Which pressure gives CdS (wurtzite) a lattice thermal conductivity at 300 K of 13.21 W/(m K)? The tolerance is 0.20 W/(m K). Runs with PET-OMat-S in UPET 0.3.1 settle this. Each run must use one of the settings 0, 1, 2 and 4 GPa.

Starting at 0 GPa gives a value of 14.89 W/(m K).

The first setting tried was the outermost one available. The value it produced was too high. Only one direction is left open. The next run uses 1 GPa and returns 14.30 W/(m K).

Drawing a straight line through the last two results gives about 2.8 GPa. The closest setting available is 2 GPa. It yields 13.09 W/(m K).

The result matches the target of 13.21 W/(m K) within the tolerance. The search stops after three runs.